At which biaxial strain in its plane does the ionisation energy of VTeSe (single layer) reach 5.20 eV, within 0.01 eV? We answer this with a series of PBE calculations in VASP. Only the settings -1, -0.5, 0, +0.5 and +1 % were available for the calculations, and any answer must be drawn from them.

A first calculation at −1 % gives 5.15 eV.

With the first run at a limit of the range and its value too low, the search could move in one direction only. It turned next to 0 %, and the result was 5.23 eV.

Drawing a straight line through the last two results places the target near −0.38 %. The run at −0.5 %, the nearest possible setting, gives 5.20 eV.

This meets the target of 5.20 eV within the tolerance, and the search stops.

For reference, the runs discussed so far are gathered below in the sequence in which they were performed.

| strain (%) | ionisation energy (eV) |
|---|---|
| −1 | 5.15 |
| 0 | 5.23 |
| −0.5 | 5.20 |